This search targets a mean nearest-neighbour distance of 2.3718 Å (within 0.0030 Å) for GaCuSe2 (I-42d) by varying the pressure. All runs use SevenNet-0 in SevenNet. The settings available to me were 0, 2, 4 and 6 GPa, and I have no results in between.

A first calculation at 0 GPa results in 2.4390 Å. At this point my result was too high. It is known that pressure usually brings the atoms closer together, so the next setting I chose was 2 GPa, and it yielded 2.4125 Å.

Following a straight line through the last two runs, the target should lie near 5.1 GPa. The nearest available setting, 6 GPa, gives 2.3701 Å. This matches the target of 2.3718 Å within the tolerance, so I stopped the search after three runs.